The question was which of 11 films with (001) faces reaches an electron affinity of 2.947 eV within 0.100 eV, and we answered it by calculating one candidate at a time with LDA in Quantum ESPRESSO.

Earlier calculations provide the band gap for the candidates, as summarised in the table.

| candidate | crystal structure | film | band gap (eV) |
|---|---|---|---|
| Sc2AlN3(001) | Cmcm | 4.3 Å | 1.0 |
| LaTaO4(001) | P2_1/c | 7.6 Å | 4.0 |
| RbF(001) | rock salt | 8.2 Å | 5.1 |
| Hf3TiO8(001) | Immm | 10.0 Å | 1.6 |
| Fe3Se2S4(001) | – | 8 Å, Se at the surface | 0.3 |
| AlGaInN3(001) | P2_1 | 14.6 Å | 1.7 |
| NaF(001) | rock salt | 4.5 Å | 5.8 |
| MgZnO2(001) | – | 8 Å, Zn at the surface | 1.5 |
| ZrSO(001) | P2_13 | 11.3 Å | 1.8 |
| FeS2(001) | – | 8 Å, S at the surface | 0.4 |
| SiGe(001) | Pmma | 11.0 Å, H-capped | 1.0 |

The choice is guided by earlier results for films with (001) faces, in which a larger band gap mostly came with a smaller electron affinity.

The first candidate is LaTaO4(001), whose electron affinity comes out as 1.945 eV.

This is too low, so we turned to a crystal with a smaller band gap: AlGaInN3(001), whose band gap is 1.7 eV, gives 4.652 eV.

The result exceeds the target, so the next choice was ZrSO(001), with its larger band gap of 1.8 eV. It gives 3.058 eV.

Taken together, the results so far and the rule guiding the search place the wanted crystal at a band gap between 1.8 eV and 4.0 eV, but none of the remaining untried candidates falls in that range. The closest result was that of ZrSO(001), at 3.058 eV, so the search ends here after three runs without a match.